Crystals that contain lithium with a given mean nearest-neighbour distance

Which of 12 crystals that contain lithium has a mean nearest-neighbour distance of 2.3232 Å, within 0.0300 Å? The mean nearest-neighbour distance is calculated for one candidate at a time with PBE in CP2K.

The table lists the known mean atomic mass of every candidate.

```
candidate           mean atomic mass (u)
LiBiO3 (R-3c)                      52.78
Li2ZnAg4Pb (R-3m)                  89.74
Sr2LiReO6 (Fm-3m)                  46.44
RbLi6BiO6 (R-3m)                   30.86
Li2HgGeO4 (C222_1)                 43.89
Li5TaSe5 (C2/m)                    55.50
SrLi3InTe4 (P-43m)                 81.52
Li8HfO6 (R-3)                      22.00
LiGa2Ir (Heusler)                  84.65
Ca2LiReO6 (Fm-3m)                  36.93
RbLiTa2O6 (R3m)                    55.03
Li6MoSiO8 (Pm)                     18.35
```

The choice is guided by earlier results for crystals that contain lithium, in which the mean nearest-neighbour distance is mostly larger where the mean atomic mass is higher.

The first calculation, of LiBiO3, yields 1.9845 Å.

Since the value is too low, SrLi3InTe4 follows, with its higher mean atomic mass of 81.52 u. The result is 2.8926 Å.

A straight line through the last two results puts the target at a mean atomic mass of about 63.50 u. Of those left, Li5TaSe5 comes nearest (55.50 u) and gives 2.5833 Å.

Too high, so the search turns to a lower mean atomic mass, choosing RbLiTa2O6 (55.03 u), which gives 2.0182 Å.

The results so far and the search rule place the sought crystal at a mean atomic mass between 55.03 u and 55.50 u, but none of the remaining candidates falls in this range. The closest result, 2.5833 Å, was obtained for Li5TaSe5.